The question here: at what biaxial strain in the (0001) plane does the volume per atom of HgTe (P3_221) reach 33.34 Å³, within 0.03 Å³? We answer it with SevenNet-0 calculations in SevenNet 0.13.0. Only the settings -0.5, 0, +0.5 and +1 % can actually be computed here.

A first run at 0 % comes out at 33.16 Å³.

The current value is too low. From physics, stretching a crystal usually gives it more volume, so the search moves on to +0.5 %. The result is 33.34 Å³.

That meets the target, so we stop after two runs.